The question is which biaxial strain in the (001) plane gives WMoO6 (P4mm) an in-plane stress of -6.58 GPa, allowing 0.80 GPa. It is settled by PBEsol calculations in VASP 6.6.1. Calculations are available only at the following settings: -2, -1, +1 and +2 %.

The first run, at -1 %, gives -4.24 GPa.

At this point the value is too high. From physics, more stretching needs more tensile stress, so -2 % comes next, with a result of -8.17 GPa.

Settings -2 % and -1 % sit next to each other, and their results enclose -6.58 GPa without either falling within the tolerance. Closest is -2 %, giving -8.17 GPa. A linear estimate puts the target at about -1.6 %.